Using MACE with MACE-MPA-0+D3(BJ), we search for the pressure at which CaZrAl2O6 (R32) reaches a lattice parameter a of 5.1923 Å, within 0.0020 Å. Calculations are available only at the following settings: 0, 1.5, 3 and 4.5 GPa.

We start at 0 GPa and obtain 5.2250 Å. The value so far is too high. Since pressure usually shortens the lattice parameters, the next setting should lie on the side this indicates, so we try 3 GPa. It gives 5.2031 Å. A linear estimate from the last two runs puts the target at about 4.5 GPa. The nearest setting we can use is 4.5 GPa, and it gives 5.1926 Å. This lies close enough to the target, and we stop here.

For reference, the runs described above are collected in the following table, in the order they were carried out.

| pressure (GPa) | a (Å) |
|---|---|
| 0 | 5.2250 |
| 3 | 5.2031 |
| 4.5 | 5.1926 |